We want to know at which pressure the isotopically pure lattice thermal conductivity at 300 K of CaF2 (fluorite) comes to 13.80 W/(m K), allowing a deviation of 0.50 W/(m K). Calculations with PBEsol in GPAW 26.7.0 give the answer. Calculations are available at 0, 2, 4 and 8 GPa and at no other settings.

As a starting point, we take 0 GPa. The result is 9.44 W/(m K). The first run was made at an extreme setting, and the result was below the target. This leaves settings on one side only. We therefore try 4 GPa next and obtain 13.70 W/(m K). This is within the tolerance, so the search ends after two runs.